**Finding the volume per atom that gives Rh (diamond) a set pressure**

We want the volume per atom at which the pressure of Rh (diamond) reaches 16.0 GPa, within 1.0 GPa. r2SCAN calculations in VASP answer this. We can run the calculation only at 18.768, 19.584, 20.277, 20.343, 21.216, 22.032 and 22.848 Å³.

We begin with 22.848 Å³. This gives -11.8 GPa. Physics points the way here: a smaller volume means a higher pressure. With the value too low, we pick 21.216 Å³. The result is -4.7 GPa. We are closer but not there. So we continue to 20.343 Å³ and get 0.6 GPa. The linear estimate from the last two runs is about 17.806 Å³. The nearest setting we can use is 18.768 Å³. The result is 15.5 GPa. This meets the target of 16.0 GPa. The search ends.